## Searching crystals of space group P6_3/mcm for a chosen elastic constant C33

One by one, 16 crystals of space group P6_3/mcm are calculated with PET-OMat-S in UPET, with the goal of finding an elastic constant C33 of 48.9 GPa within 10.0 GPa.

For each candidate, the table below lists the mean nearest-neighbour distance obtained in earlier calculations.

| candidate | mean nearest-neighbour distance (Å) |
|---|---|
| W5Ge3 | 2.5858 |
| Ti2Nb3Ge3 | 2.6398 |
| Hf3Ga3Mo2 | 2.7105 |
| Nb5P6 | 2.5198 |
| Hf3Ti2Ge3 | 2.7106 |
| Lu5Sn3 | 3.0518 |
| Th5Sn3 | 3.2175 |
| Mn5Ga3 | 2.5036 |
| La5Pb3Br | 3.2937 |
| Zr5AuSn3 | 2.9244 |
| Zr3Ti2Ge3 | 2.7352 |
| Zr3W2Si3 | 2.6816 |
| Ta5P6 | 2.5110 |
| La5Sn3 | 3.3131 |
| Nb5C6 | 2.2209 |
| Ti2V3Ge3 | 2.5070 |

Earlier results give a useful pointer here: among crystals of space group P6_3/mcm, those with a larger mean nearest-neighbour distance tend, in most cases, to have a lower elastic constant C33.

1. The first candidate is Zr5AuSn3, and its elastic constant C33 comes out as 181.3 GPa.
2. Since the value is too high, we move to a crystal with a larger mean nearest-neighbour distance, namely La5Sn3 at 3.3131 Å. Its result is 49.7 GPa.

That crystal meets the target within the tolerance, so the search concludes here, having taken two runs.